### Estimated Vickers hardness across crystals that contain arsenic: finding a suitable candidate

Among 11 crystals that contain arsenic, we want the one whose estimated Vickers hardness lies within 0.20 GPa of 5.97 GPa. We calculate the estimated Vickers hardness for one candidate at a time with PET-OMAD-S, using UPET 0.3.1.

Earlier calculations give the following values of volume per atom for the candidates:

| candidate | volume per atom (Å³) |
|---|---|
| Al5SbAs2P2 (R3m) | 23.0 |
| Ga6AsPN4 (P3m1) | 14.2 |
| AlGa4As2P3 (Cm) | 21.2 |
| In6SbAsP4 (C222) | 27.2 |
| AlGaSbAs (Pm) | 25.8 |
| Al2Ga5As4P3 (R3m) | 21.6 |
| AlBAs2 (P-4m2) | 18.0 |
| Al2InAsP2 (Cm) | 22.7 |
| AlAs (P4_2/mnm) | 24.0 |
| Al2In4Sb2AsP3 (Cm) | 26.6 |
| Al4GaIn2As7 (Imm2) | 24.3 |

In earlier results for crystals that contain arsenic, candidates with a larger volume per atom mostly showed a lower estimated Vickers hardness. That trend guides the selection here.

The calculation for AlGa4As2P3, our first candidate, returns 6.27 GPa.

Too high. We move to a crystal with a larger volume per atom, namely Al2Ga5As4P3 (21.6 Å³), which gives 5.99 GPa.

That meets the requirement, and this crystal is the one the search was after. The search took two runs.